Using VASP with PBEsol, runs for CdPb3Se3S (R3m) at different values of biaxial strain in the (0001) plane are made until the minimum direct gap comes within 0.005 eV of 0.338 eV. Runs can be done at -2, -1, 0, +1 and +2 % only.

Run 1, at +1 %, comes out at 0.316 eV. Below target so far. To find out which way to go, the next run is at +2 % and gives 0.298 eV. A straight line through the last two runs reaches the target near −0.2 %. The nearest available setting is 0 %, which gives 0.338 eV. Close enough to 0.338 eV. Done after three runs.